### The mean nearest-neighbour distance of Hg2Pb3Te5 (C2/m) as a function of biaxial strain in the (100) plane

The aim here is to find the biaxial strain in the (100) plane that gives Hg2Pb3Te5 (C2/m) a mean nearest-neighbour distance of 3.071 Å, within 0.003 Å. I ran the calculations with PBEsol in Quantum ESPRESSO. Runs can be done at -2.4, -1.2, 0, +1.2 and +2.4 % and at no other setting.

The first run, at 0 %, gave 3.086 Å. The current value is too high. Stretching a crystal usually moves its atoms apart, so I chose -2.4 % as the next setting. It gave 3.051 Å. Following a straight line through the last two runs leads to about -1.0 %. The nearest available setting, -1.2 %, gave 3.069 Å. Since this lies within the tolerance, no further runs were needed. The search took three runs in total.